At which shear strain between [001] and [010] does the band gap of BaTiO3 (Amm2) reach 4.348 eV? A deviation of 0.005 eV is allowed. The runs use HISS in the unnamed code. The geometries were not relaxed in this step. They had been relaxed with r2SCAN before. The settings at which a calculation may be performed are restricted to 0, +0.75, +1.5 and +2.25 %.

The search begins at +1.5 %. There the value is 4.380 eV. The value is too high. With one run, the direction is open. A second run at 0 % yields 4.452 eV. The last two runs give a straight line. That line hits the target at roughly +2.17 %. So the next run is at +2.25 %. It yields 4.347 eV. This is within the tolerance. The search ends here.